Finding the biaxial strain in the (001) plane that gives Ba2ZrTiO6 (P4/mmm) a chosen volume per atom

We look for the biaxial strain in the (001) plane that brings the volume per atom of Ba2ZrTiO6 (P4/mmm) to 13.6 Å³, with a tolerance of 0.1 Å³, using rigid-ion Morse calculations in LAMMPS. The runs are restricted to -0.75, 0, +0.75 and +1.5 %, and no other settings can be used.

At 0 %, the first calculation gives 13.8 Å³. The value so far is too high. Since stretching a crystal usually gives it more volume, the next setting should be -0.75 %, which gives 13.6 Å³. This is within the tolerance, so the search stops here.